### Crystals that contain palladium screened for a target minimum direct gap

Which of 15 crystals that contain palladium has a minimum direct gap of 0.714 eV, to within 0.060 eV? Candidates are calculated one after another with r2SCAN in GPAW 26.7.0. For each candidate, the mean nearest-neighbour distance is available from earlier work and appears in the table below.

```
candidate              mean nearest-neighbour distance (Å)
Li2PdBr4 (P4/mmm)                                    2.630
K2PdBr4 (P4/mmm)                                     2.732
Na2PdI6 (I4/mmm)                                     2.976
SrPdTe (I4_1md)                                      2.904
Pd2TeSeS2 (Pc)                                       2.339
Rb2PdCl6 (Fm-3m)                                     2.597
Cs2PdI6 (Fm-3m)                                      3.024
K2PdCl4 (P4/mmm)                                     2.580
PdS (P4_2/m)                                         2.337
HfPdSi (half-Heusler)                                2.618
Na2PdC2 (P-3m1)                                      1.948
K2PdC2 (P-3m1)                                       2.102
Rb2PdBr6 (Fm-3m)                                     2.764
Cs2PdCl6 (Fm-3m)                                     2.631
YPdBi (half-Heusler)                                 2.896
```

Earlier results for crystals that contain palladium show that those with a larger mean nearest-neighbour distance mostly have a smaller minimum direct gap. This trend guides the choice of the next candidate.

For the first candidate, SrPdTe, the calculation yields 0.584 eV. With the value too low, YPdBi is chosen next for its smaller mean nearest-neighbour distance of 2.896 Å. The calculation returns 0.242 eV. The result for YPdBi runs against the expected trend, moving away from the target. The mean nearest-neighbour distance therefore offers only partial guidance, and the search continues. With the value too low, Cs2PdCl6 is chosen next for its smaller mean nearest-neighbour distance of 2.631 Å. The calculation returns 1.633 eV. Linear estimation from the two latest results points to a mean nearest-neighbour distance near 2.806 Å. The remaining candidate closest to this is Rb2PdBr6 (2.764 Å), for which the result is 0.719 eV. The deviation from the target is within the tolerance, which identifies this crystal as the one sought.